The question here is which biaxial strain in the (10-10) plane gives BN (wurtzite) a volume per atom of 6.077 Å³, within 0.020 Å³, and we settled it with PET-OMat-S calculations in UPET 0.3.1. Calculations are available only at -1, 0, +1 and +2 %, so the answer is limited to these settings.

At 0 %, the starting point, the result is 5.964 Å³.

So far the result is too low. Because stretching a crystal usually gives it more volume, the search continued with +2 % and obtained 6.182 Å³.

A straight line through the last two runs reaches the target at about +1.0 %. The nearest available setting is +1 %, which gives 6.072 Å³.

That is close enough to the target, 6.077 Å³, and the search stops here after three runs.